Target: band gap of 3.951 eV (tolerance 0.200 eV). Candidates: 16 crystals that contain yttrium. Method: LDA, GPAW, one candidate per run. The table lists the mean nearest-neighbour distance of every candidate, taken from earlier calculations.

| candidate | structure | mean nearest-neighbour distance (Å) |
|---|---|---|
| YSc2InN4 | P4mm | 2.201 |
| Y2CdSe4 | spinel | 2.660 |
| LuYNi2Sb2 | P-4m2 | 2.660 |
| Y2VPO8 | I-4m2 | 1.724 |
| YScAlN3 | P3m1 | 2.189 |
| YGaPb | half-Heusler | 2.916 |
| LaYTa2O8 | C2 | 1.957 |
| YIn3 | Cu3Au type | 3.182 |
| YZn | R-3m | 2.942 |
| Y3NbO7 | Cmcm | 2.054 |
| YMnO3 | P6_3/mmc | 1.953 |
| YOF | R-3m | 2.266 |
| YAu2Sn | Heusler | 2.973 |
| Li2Y | cubic Laves | 3.019 |
| LuYAl2O6 | I-42m | 1.938 |
| LaYH6O6 | P-6 | 1.188 |

For crystals that contain yttrium, earlier results indicate that the band gap is mostly smaller where the mean nearest-neighbour distance is larger. Candidates are selected accordingly. The search starts with LuYNi2Sb2, which gives 0.263 eV. The result falls short of the target. The next choice, Y2VPO8, has a smaller mean nearest-neighbour distance of 1.724 Å and gives 3.205 eV. Too low. Next candidate with a smaller mean nearest-neighbour distance: LaYH6O6 (1.188 Å), result 3.780 eV. This crystal fits the search, which ends after three runs.